### Screening of crystals of two elements for a target transverse speed of sound

To identify which of 12 crystals of two elements reaches a transverse speed of sound of 7.702 km/s within 0.100 km/s, the transverse speed of sound is calculated candidate by candidate with r2SCAN+rVV10 as implemented in VASP 6.6.1. Each candidate's mean atomic mass, already known, is given in the table below.

| candidate | structure | mean atomic mass (u) |
|---|---|---|
| ScS | NiAs type | 39 |
| Si7Pb | I-42m | 50 |
| BP | zinc blende | 21 |
| TaSi2 | P6_222 | 79 |
| PbF2 | fluorite | 82 |
| SnS | NiAs type | 75 |
| Al3Ir | Pmm2 | 68 |
| GaNi3 | Cu3Au type | 61 |
| RbAu | CsCl type | 141 |
| LiCl | rock salt | 21 |
| AlRh | CsCl type | 65 |
| Al3Ir | P-6m2 | 68 |

Earlier results indicate that, within crystals of two elements, the transverse speed of sound mostly falls as the mean atomic mass rises: those with a higher mean atomic mass have a lower transverse speed of sound. The search was directed on this basis.

The first candidate is ScS, for which a transverse speed of sound of 4.450 km/s is obtained.

The value is too low, and BP, having a lower mean atomic mass of 21 u, is therefore examined. It gives 7.661 km/s.

This crystal meets the target within the tolerance and is thus the one being looked for.